Calculations with PBE, run in GPAW 26.7.0, are used to find the biaxial strain in the (10-10) plane that gives InN (wurtzite) a maximum zone-centre phonon frequency without LO shift of 551 cm⁻¹ within 1 cm⁻¹. Runs may be made at -2.25, -1.5, -0.75 and 0 %. No other settings are possible.

The initial run at 0 % gives a value of 544 cm⁻¹. The first value, obtained at the extreme setting, falls short of the target. Only one side is left open, and the next run, with -0.75 %, gives 551 cm⁻¹. This is within the tolerance, and the search ends here.